The search covers 9 crystals of space group P-3m1 and looks for an elastic constant C12 of 285.5 GPa within 9.0 GPa. Each candidate is calculated in turn with MACE-MPA-0 in MACE. From earlier calculations, the candidates have the following values of volume per atom:

| candidate | volume per atom (Å³) |
|---|---|
| AlInCu2O4 | 12.27 |
| CrAuS2 | 17.43 |
| Hf2TiC2N | 11.51 |
| Ta4CN3 | 10.82 |
| HfMo2CN2 | 10.97 |
| Sn6SeS5 | 25.56 |
| Ba2MnSnO6 | 15.69 |
| CrMo3N4 | 9.63 |
| CaGe2Sn2 | 26.88 |

Among crystals of space group P-3m1, earlier results show that a larger volume per atom mostly goes with a lower elastic constant C12. This guides the choice of candidates.

First, CaGe2Sn2 is calculated. Its elastic constant C12 is 50.8 GPa.

This is too low, so the next candidate has a smaller volume per atom: HfMo2CN2, with 10.97 Å³. It gives 206.5 GPa.

Too low. A candidate with a smaller volume per atom is next, CrMo3N4 (9.63 Å³), which gives 280.4 GPa.

The crystal therefore meets the target 285.5 GPa, which completes the search.